Using CP2K with LDA, I determine which of 12 crystals of space group R3 has a band gap of 2.2 eV, to within 0.2 eV, by calculating one candidate after another. I took the crystal structures from a previous relaxation with PBEsol.

I use the known mean atomic mass of each candidate, given in this table:

| candidate | mean atomic mass (u) |
|---|---|
| Y2AlGaO6 | 37.1 |
| AlInO3 | 38.0 |
| Ti2CdSnO6 | 42.3 |
| CoNi3Sn4 | 88.7 |
| Cu6Hg3As4S12 | 66.7 |
| CoNi3Si4 | 43.4 |
| ScAlBi2O6 | 58.6 |
| TiIn3O6 | 48.8 |
| Ga2InBiO6 | 55.9 |
| ScAlO3 | 24.0 |
| MnCo3Sn3Pb | 99.4 |
| AlGa2InO6 | 37.7 |

Earlier results for crystals of space group R3 show that those with a higher mean atomic mass mostly have a smaller band gap. I use this to guide the choice of the next candidate.

For the first candidate, MnCo3Sn3Pb, the result is 0.0 eV.

Too low. The next candidate has a lower mean atomic mass: Cu6Hg3As4S12 (66.7 u). The result is 0.3 eV.

With the result below the target, I go to a lower mean atomic mass and calculate Ti2CdSnO6 (42.3 u). It gives 1.4 eV.

From a straight line through the previous two points, I expect the target at a mean atomic mass of roughly 24.6 u. I calculate ScAlO3 (24.0 u), the nearest one left, and obtain 4.3 eV.

A straight line through the last two results puts the target at a mean atomic mass of about 37.3 u. Among the remaining candidates, Y2AlGaO6 comes nearest (37.1 u). It gives 4.9 eV.

The result for Y2AlGaO6 went against the expected direction, so the mean atomic mass is not all that matters. I carry on with the search. With the result above the target, I go to a higher mean atomic mass and calculate AlInO3 (38.0 u). It gives 2.3 eV.

That matches the target of 2.2 eV within the tolerance, and I stop after six runs.